Adjusting biaxial strain in the (0001) plane to bring Ge2Sb2Te5 (P-3m1) to a target mean nearest-neighbour distance

I want the biaxial strain in the (0001) plane at which Ge2Sb2Te5 (P-3m1) has a mean nearest-neighbour distance of 2.975 Å, to within 0.001 Å. The runs are rev-vdW-DF2 calculations in VASP 6.6.1. The settings available to me are -2.25, -1.5, -0.75 and 0 %, and no others.

I start at −1.5 %, which gives 2.984 Å. The last result is too high, and stretching a crystal usually moves its atoms apart. I therefore chose −2.25 % as the next setting. Result: 2.975 Å. That is within the tolerance, so I stop here after two runs.